### Y2Te2O (P-6m2): control of the density by variation of the strain along [0001] under uniaxial stress

For Y2Te2O (P-6m2), the strain along [0001] under uniaxial stress is sought at which a density of 5.556 g/cm³ is obtained, with a tolerance of 0.007 g/cm³. All runs were carried out with SevenNet-0+D3(BJ) in SevenNet. Runs can be carried out at -2, -1, 0, +1 and +2 % and at no other settings.

The search is started at +2 %, which yields 5.447 g/cm³. Because stretching a crystal usually lowers its density, and the current value is too low, the search was moved to 0 %. There, 5.518 g/cm³ was obtained. Assuming a linear dependence between the last two points, the target would be reached at about −1.1 %. At −1 %, the nearest setting available, 5.555 g/cm³ is obtained. Since the deviation from 5.556 g/cm³ is within the tolerance, this setting was accepted and the search was terminated after three runs.